**Search among crystals of space group R-3m for a target maximum zone-centre phonon frequency without LO shift**

Among 10 crystals of space group R-3m, one with a maximum zone-centre phonon frequency without LO shift of 666 cm⁻¹ (tolerance 20 cm⁻¹) is sought. Candidates are calculated one by one using PET-OMat-S in UPET.

Earlier calculations give the following values of volume per atom for the candidates.

| candidate | volume per atom (Å³) |
|---|---|
| CdPbSe2 | 26.8 |
| TiMoSi2 | 16.0 |
| MnFeCo3Pt3 | 13.3 |
| Sc2AlAg5 | 18.3 |
| Al4InN5 | 9.3 |
| Zr2Hf2C3N | 12.6 |
| InAgO2 | 15.4 |
| Al2Cu3Ru3 | 13.1 |
| InBiTe2 | 35.0 |
| Cu5Ru | 13.3 |

Earlier results for crystals of space group R-3m show that those with a larger volume per atom mostly have a lower maximum zone-centre phonon frequency without LO shift. This guides the choice of candidates.

The search begins with InAgO2, for which the result is 564 cm⁻¹.

Too low. Moving to a smaller volume per atom, Al2Cu3Ru3 (13.1 Å³) is calculated and yields 298 cm⁻¹.

The result for Al2Cu3Ru3 moved away from the target, against the rule of thumb. Volume per atom is therefore not the only factor. The search continues. Since the result is below target, Al4InN5 is chosen for its smaller volume per atom of 9.3 Å³. It gives 780 cm⁻¹.

Linear estimate from the last two points: volume per atom about 10.2 Å³. The closest remaining candidate is Zr2Hf2C3N, at 12.6 Å³, which yields 670 cm⁻¹.

This is the crystal that was looked for, and the search ends.